The task is to determine the biaxial strain in the (001) plane that brings the volume per atom of In5Sb2As2P (Imm2) to 31.955 Å³ within 0.070 Å³. All runs use PBE in VASP. The accessible settings are limited to -1.5, 0, +1.5 and +3 %.

The first run, at +3 %, gives 32.366 Å³.

The current value is too high. Since stretching a crystal usually gives it more volume, the next run uses 0 %. It gives 31.523 Å³.

A straight line through the last two runs reaches the target at about +1.5 %. The nearest available setting is +1.5 %, which gives 31.960 Å³.

This satisfies the tolerance, so no further runs are needed. Total: three runs.